To find out at which biaxial strain in the (0001) plane the density of In4Se3S (R3m) equals 5.407 g/cm³ within 0.007 g/cm³, a series of PBE+D3(BJ) runs was made in CP2K. The available runs cover -2.4, -1.6, -0.8 and 0 %, and nothing in between or beyond.

At 0 %, the first result is 5.263 g/cm³.

The value so far is too low. Since stretching a crystal usually lowers its density, the next setting to try is -0.8 %, which gives 5.307 g/cm³.

The last two points, joined by a straight line, hit the target at about -2.62 %. At -2.4 %, the nearest setting on offer, the result is 5.410 g/cm³.

That result is within the tolerance, which ends the search.

All runs mentioned so far are collected below, in the order they were carried out.

```
strain (%)  density (g/cm³)
0                     5.263
-0.8                  5.307
-2.4                  5.410
```